## Selection of a crystal by minimum direct gap from crystals of space group C2/c

Which of 10 crystals of space group C2/c has a minimum direct gap of 3.90 eV, within 0.10 eV? The minimum direct gap is calculated with PBE in VASP, one candidate at a time.

From earlier calculations, the mean nearest-neighbour distance is known for each candidate. The values are:

| candidate | mean nearest-neighbour distance (Å) |
|---|---|
| Li2HfO3 | 2.0664 |
| Cs3GaP2 | 2.8899 |
| ScTaO4 | 1.9557 |
| CuSbS2 | 2.3276 |
| Cd2P3Cl | 2.4116 |
| Rb3GaP2 | 2.8171 |
| YNbO4 | 1.9599 |
| Ca3Ga2N4 | 2.1341 |
| GeO2 | 1.7508 |
| CdP2O6 | 1.6056 |

Previous results on crystals of space group C2/c indicate that the minimum direct gap is mostly smaller when the mean nearest-neighbour distance is larger. This trend directs the search. Run 1: GeO2, with a minimum direct gap of 3.39 eV. Since the value is below the target, the search moves to a smaller mean nearest-neighbour distance. CdP2O6, at 1.6056 Å, yields 3.91 eV. The search ends with this crystal.